Search over biaxial strain in the (0001) plane for a chosen maximum zone-centre phonon frequency without LO shift in NbVC2 (P-6m2)

The question is which biaxial strain in the (0001) plane gives NbVC2 (P-6m2) a maximum zone-centre phonon frequency without LO shift of 695.1 cm⁻¹, within 4.0 cm⁻¹. It is answered by calculations with PET-OMat-S, carried out in UPET. Calculations are available only at the following settings: -3, -2, -1 and 0 %.

At 0 %, the first run yields 617.7 cm⁻¹. The search proceeds to -2 % and obtains 673.6 cm⁻¹. This follows from the first run, made at the edge of the range, having returned too low a value, which left only one side to explore. A linear estimate based on the last two runs gives about -2.8 %. Taking the nearest available setting, -3 %, the result is 693.4 cm⁻¹. As this falls within the tolerance, the search is complete.